## Search over pressure for a wanted density of GaInTe2 (I4/mcm)

For GaInTe2 (I4/mcm), the pressure was sought at which the density equalled 6.22 g/cm³ to within 0.04 g/cm³. The runs used r2SCAN in the unnamed plane-wave code. The workflow allowed runs at 0, 1, 2 and 4 GPa and at no other settings.

A first calculation was made at 0 GPa. The result was 5.90 g/cm³. The run left the value too low. As pressure raises the density, the setting was moved to 2 GPa, and the result was 6.34 g/cm³. A straight line through the last two runs reached the target at about 1.5 GPa. The nearest setting available was 1 GPa, which gave 6.15 g/cm³. The search ended without a setting that met the tolerance. The target of 6.22 g/cm³ lay between the results for the neighbouring settings 1 GPa and 2 GPa, but neither was close enough. The closer of the two was 1 GPa, with 6.15 g/cm³. A straight line between the two results reached the target at about 1.4 GPa.